## Searching crystals that contain bismuth for a wanted minimum direct gap

The question is which of 12 crystals that contain bismuth has a minimum direct gap of 2.990 eV, within 0.090 eV. It is answered by calculating the minimum direct gap of the candidates one by one, with PBE in GPAW 26.7.0.

From earlier calculations, the formation energy is already available for every candidate. These values are shown below.

| candidate | structure | formation energy (eV/atom) |
|---|---|---|
| AlBiO3 | R-3c | −2.004 |
| NaGe2BiP4 | I-4 | 0.007 |
| Cs2TlBiF6 | Fm-3m | −2.437 |
| Ca2TaBiO6 | I4/m | −2.423 |
| YNiBi | half-Heusler | −0.708 |
| Cs2TlBiCl6 | Fm-3m | −1.493 |
| Bi3SbO7 | P-1 | −1.301 |
| Al3BiSb2 | I-4m2 | −0.091 |
| BiSbSe3 | Pnma | −0.311 |
| CsBiO2 | R-3m | −1.163 |
| ScBiN2 | C2/m | −0.424 |
| Li2ScBiS4 | C2/m | −1.255 |

Among crystals that contain bismuth, a higher formation energy has mostly been found together with a smaller minimum direct gap in earlier results. The search is guided by this rule.

The calculation is first made for Al3BiSb2, giving 0.681 eV.

A lower formation energy should bring the value up, so Cs2TlBiF6 is chosen, with −2.437 eV/atom. Its result is 3.052 eV.

With this crystal the target is reached, so no further candidates need to be calculated.